Target: a density of 5.2 g/cm³, within 0.2 g/cm³, from a pool of 16 crystals of space group Pmm2 that contain selenium. Each run covers one candidate, using PBE+D3(BJ) in VASP.

The candidates and their known mean atomic masses are as follows.

| candidate | mean atomic mass (u) |
|---|---|
| TaW2SnSe8 | 108 |
| TiW2MoSe8 | 95 |
| NbW3Se8 | 106 |
| AlAgSeO | 57 |
| ZnBeTeSe | 70 |
| ReMo3Se8 | 92 |
| ReMoSeS3 | 76 |
| MnFeTeSe | 79 |
| HfReWMoSe8 | 106 |
| AlCuSeO | 46 |
| W3SnSe4S4 | 93 |
| ZrW3Se8 | 106 |
| AlAuSeO | 80 |
| W3MoTe2Se6 | 115 |
| W2SeS3 | 90 |
| InAuSeS | 106 |

Among crystals of space group Pmm2 that contain selenium, a higher mean atomic mass has mostly gone with a higher density in earlier results, and the search uses this as a guide.

First up is AlAuSeO: 7.7 g/cm³.

The value lies above the target. Next is AlCuSeO, whose mean atomic mass of 46 u is lower, and it gives 4.2 g/cm³.

A straight line through the last two results puts the target at a mean atomic mass of about 56 u. Of the candidates left, AlAgSeO comes nearest with 57 u, and it gives 4.0 g/cm³.

With AlAgSeO, the value moved away from the target despite the rule of thumb. Since mean atomic mass does not settle it alone, the search continues. Since the result falls short, the next pick has a higher mean atomic mass: ZnBeTeSe at 70 u, yielding 5.2 g/cm³.

Here the search ends, since this is the crystal that was looked for.